I sought the pressure at which the band gap of CuH4C5SN3 (P2_1) reaches 2.441 eV within 0.009 eV, using HSE06 calculations in VASP 6.6.1. Before these calculations, I had relaxed all structures with r2SCAN+D3(BJ). Calculations can be carried out only at the following settings: 0, 2, 4 and 6 GPa.

I started the search at 0 GPa, which gave 2.532 eV. Starting from an extreme setting gave a value that was too high. With every remaining setting on one side, 4 GPa was tried next, and the result was 2.389 eV.

A linear estimate from the last two runs places the target near 2.5 GPa. I therefore ran at 2 GPa, the closest setting available, and obtained 2.444 eV. This is close enough to 2.441 eV to fall within the tolerance, so no further runs were needed.